**Screening crystals of space group P4mm for a given formation energy**

This section searches 12 crystals of space group P4mm for a formation energy of -0.6319 eV/atom, with a tolerance of 0.0500 eV/atom. The formation energy of each candidate is computed in turn with VASP 6.6.1 at the PBEsol level. Values of the mean nearest-neighbour distance from earlier calculations are available for the candidates and are summarised below.

```
candidate     mean nearest-neighbour distance (Å)
Ti5Al10Rh                                    2.73
ZrTaZnIr                                     2.73
WSO6                                         1.61
ZrNiSi2                                      2.46
AlCoCuRu                                     2.48
NiIrSiGe                                     2.42
PtRuSiGe                                     2.48
Co2Pd2IrSi5                                  2.47
Y2ScAlN4                                     2.12
Ti2AlCu                                      2.65
CeCu2BiSe2O2                                 2.40
TaAl3Ru2                                     2.57
```

The choice was guided by earlier results for crystals of space group P4mm, in which a larger mean nearest-neighbour distance mostly comes with a higher formation energy.

The first calculation is for AlCoCuRu and gives -0.0756 eV/atom. Since the value is too high, the next candidate should have a smaller mean nearest-neighbour distance. Y2ScAlN4 (2.12 Å) is chosen and gives -1.6158 eV/atom. A straight line through the last two results puts the target at a mean nearest-neighbour distance of about 2.35 Å. Of the candidates left, CeCu2BiSe2O2 comes nearest, with 2.40 Å, and it gives -1.3102 eV/atom. Because the result is too low, Co2Pd2IrSi5 is calculated next, as its mean nearest-neighbour distance of 2.47 Å is larger. It gives -0.4138 eV/atom. From the last two results, a linear estimate gives roughly 2.45 Å for the mean nearest-neighbour distance. The candidate left that comes nearest is ZrNiSi2 (2.46 Å). It gives -0.6056 eV/atom. This crystal is therefore the one that was looked for.